Tuning the band gap of ZnGa2S4 (I-42m) by thickness of a film with (101) faces

This section determines the thickness of a film with (101) faces at which the band gap of ZnGa2S4 (I-42m) reaches 1.859 eV, within 0.010 eV. The answer is obtained from PBEsol calculations in the unnamed code. The available runs are restricted to the settings 4.6, 9.3, 13.9 and 18.6 Å.

The search starts at 9.3 Å, where the result is 2.057 eV. The result lies above the target. To establish the direction, a second calculation is carried out at 13.9 Å, which yields 1.939 eV. Moving further in the same direction, to 18.6 Å, gives 1.860 eV, since the previous step was insufficient. This lies within the tolerance, and the search is complete after three runs.

For reference, the complete sequence of runs is tabulated below.

```json
[
  {"thickness (Å)": 9.3, "band gap (eV)": 2.057},
  {"thickness (Å)": 13.9, "band gap (eV)": 1.939},
  {"thickness (Å)": 18.6, "band gap (eV)": 1.860}
]
```